### Searching among crystals of space group Pmm2 that contain carbon for a target formation energy

Using PBE in VASP, we compute the formation energy of 9 crystals of space group Pmm2 that contain carbon one by one until a candidate reaches 0.399 eV/atom within 0.040 eV/atom. The following table collects the volume per atom of each candidate as obtained in earlier calculations.

```
candidate,volume per atom (Å³)
TaNbC2,11.63
Ta8C3N5,11.02
Cu6B2C3O3,10.66
TaVCN,10.17
Ta2SiC,14.58
TaVSnC,17.48
ZrSi5Ge2C4,14.52
Si5Ge2PbC4,14.90
TiSiSnC,17.63
```

The choice follows a trend from earlier results: among crystals of space group Pmm2 that contain carbon, a larger volume per atom mostly comes with a higher formation energy. The search begins with Ta8C3N5, which yields -0.800 eV/atom. This is too low, so we turn to a crystal with a larger volume per atom: TiSiSnC, with a volume per atom of 17.63 Å³, gives 0.417 eV/atom. This makes it the crystal sought, and the search stops here.